The task is to find the pressure at which the lattice parameter a of FeHS2 (Cmcm) reaches 3.310 Å, within 0.008 Å. This is answered by calculations with CHGNet 0.3.0 in the chgnet package. A run may be performed at each of the settings 0, 3, 6 and 9 GPa, but at no other setting.

A first run is made at 9 GPa. It gives 3.140 Å. The result so far is too low, and since pressure usually shortens the lattice parameters, the setting 6 GPa is the appropriate next step. It gives 3.214 Å. A linear estimate from the last two results places the target at about 2.1 GPa. The closest setting available, 3 GPa, gives 3.250 Å. Taking the last two runs and assuming a straight line, the target is expected near -2.0 GPa. The nearest possible setting is 0 GPa, and it gives 3.305 Å. This result is acceptable within the tolerance, which ends the search.

All of the runs discussed above appear in the following table, in chronological order.

| pressure (GPa) | a (Å) |
|---|---|
| 9 | 3.140 |
| 6 | 3.214 |
| 3 | 3.250 |
| 0 | 3.305 |